### Finding a crystal with a target minimum direct gap among crystals of space group Cm

Among 9 crystals of space group Cm, which has a minimum direct gap of 2.4 eV, within 0.1 eV? To find out, we calculated the minimum direct gap of one candidate at a time with r2SCAN in GPAW.

The table below gives the volume per atom for each candidate, as obtained in earlier calculations.

| candidate | volume per atom (Å³) |
|---|---|
| KPH2SeO3 | 14.97 |
| Ge2Sb2Te4Se | 31.06 |
| ZrSnSe2S2 | 25.51 |
| Zn4TeS3 | 21.50 |
| Si5Ge5Sn2 | 23.46 |
| ZnCdHg3Te4Se | 32.65 |
| Cd4TeSeS2 | 28.39 |
| AlGa4As5 | 22.91 |
| Zn5SeS4 | 20.00 |

The choice is guided by earlier results for crystals of space group Cm: those with a larger volume per atom mostly have a smaller minimum direct gap.

The search begins with Cd4TeSeS2. Its minimum direct gap is 0.9 eV. Too low a value calls for a smaller volume per atom. The next candidate is AlGa4As5, at 22.91 Å³, and it gives 1.3 eV. Since the result is too low, we moved to a smaller volume per atom and calculated Zn5SeS4 (20.00 Å³), obtaining 2.5 eV. This crystal therefore meets the requirement, and no further candidates need to be calculated.